Target: a maximum zone-centre phonon frequency without LO shift of 330.91 cm⁻¹, within 20.00 cm⁻¹, among 9 crystals of three elements. Each candidate is calculated in turn using r2SCAN in the unnamed code. Listed below is the mean atomic mass of each candidate, known beforehand.

```
candidate,mean atomic mass (u)
AlIn2As3 (Imm2),80
B4AsP3 (R3m),26
LaAlO3 (R-3c),43
Al4AsP3 (R3m),34
KLuTe2 (R-3m),117
Ga4AsP3 (R3m),56
AlInAu6 (P4/mmm),165
NaAlO2 (P4_12_12),20
In4AsP3 (R3m),78
```

The choice is guided by earlier results for crystals of three elements: where the mean atomic mass is higher, the maximum zone-centre phonon frequency without LO shift is mostly lower.

Candidate one is LaAlO3: 767.52 cm⁻¹. Too high, so the search moves to a higher mean atomic mass and takes AlIn2As3, with 80 u. The result is 342.40 cm⁻¹. The result is close enough to the target, and the search among crystals stops here.